We searched 10 crystals that contain zirconium for one with a volume per atom of 19.072 Å³ (within 0.400 Å³). Candidates were calculated one after another with BLYP in SIESTA 5.4.2. We used the known mean atomic mass of the candidates, listed here.

```
candidate  structure  mean atomic mass (u)
ZrTi2N3       I4/mmm                 38.16
Zr2Ni         I4/mcm                 80.38
ZrHfN2        P4/mmm                 74.43
Zr2Rh         I4/mcm                 95.12
Zr2InAu2      P4/mbm                138.24
ZrHfTi2O8         P2                 41.12
ZrV2H4        I4_1/a                 28.16
ZrNbW2C4        C2/m                 74.98
ZrRuC          P-62m                 68.10
CaZrP2          R-3m                 48.31
```

We used a trend from earlier results for crystals that contain zirconium: those with a higher mean atomic mass mostly have a larger volume per atom.

The first candidate was ZrTi2N3, and its volume per atom came out as 11.041 Å³.

The result fell short of the target, so we went to Zr2Rh, whose mean atomic mass of 95.12 u is higher. It gave 20.745 Å³.

The last two results, on a straight line, pointed to a mean atomic mass of about 85.30 u. Among those left, Zr2Ni (80.38 u) was nearest. Its result was 19.126 Å³.

That matched the target of 19.072 Å³, and no further crystals were checked.